**Search among crystals that contain indium for a set minimum optical phonon frequency**

Which of 11 crystals that contain indium has a minimum optical phonon frequency of 87.2 cm⁻¹, within 2.0 cm⁻¹? We calculate the minimum optical phonon frequency one candidate at a time with PBEsol in VASP. Earlier calculations already provide the bulk modulus for every candidate, listed here.

| candidate | structure | bulk modulus (GPa) |
|---|---|---|
| Ga3In2As5 | Cm | 62.6 |
| GaInAsP | Pmn2_1 | 68.0 |
| In3BAs2P2 | Pmm2 | 69.7 |
| GaInAg2O4 | P2/m | 137.6 |
| GaInN2 | Pmc2_1 | 158.6 |
| GaInAsP | Pmm2 | 67.5 |
| In4Cu | Ccce | 54.1 |
| In2MoO6 | P-31m | 196.1 |
| YSc2InN4 | P4mm | 182.3 |
| Al2Ga2InP5 | R3m | 81.1 |
| AlGa2InP4 | I-42m | 80.0 |

In earlier results for crystals that contain indium, the bulk modulus and the minimum optical phonon frequency mostly rose together, with a higher bulk modulus matching a higher minimum optical phonon frequency. This informs which candidate comes next.

The first candidate is GaInAsP (Pmm2), and its minimum optical phonon frequency comes out as 66.7 cm⁻¹.

This is too low, so the next candidate has a higher bulk modulus: GaInAg2O4, with 137.6 GPa. It gives 70.7 cm⁻¹.

Too low. The next choice is YSc2InN4, whose bulk modulus of 182.3 GPa is higher, and its result is 106.9 cm⁻¹.

From the last two results, a linear estimate points to a bulk modulus of roughly 158.0 GPa. Among those left, GaInN2 is closest with 158.6 GPa. It returns 87.9 cm⁻¹.

This is within the tolerance, so this crystal is the one sought.